Band gap of AlInAsP (Pmm2) as a function of pressure

We search for the pressure that brings the band gap of AlInAsP (Pmm2) to 1.67 eV ± 0.01 eV, using HSE06@PBE in GPAW 26.7.0. All structures were taken from an earlier relaxation with PBE. Only 0, 0.5, 1 and 2 GPa can be used as settings for the runs.

A first calculation at 0 GPa returns 1.58 eV.

At the end of the range, the first run fell short of the target. That leaves the settings on one side only. With 1 GPa, the result is 1.68 eV. This is within the tolerance, so the search ends after two runs.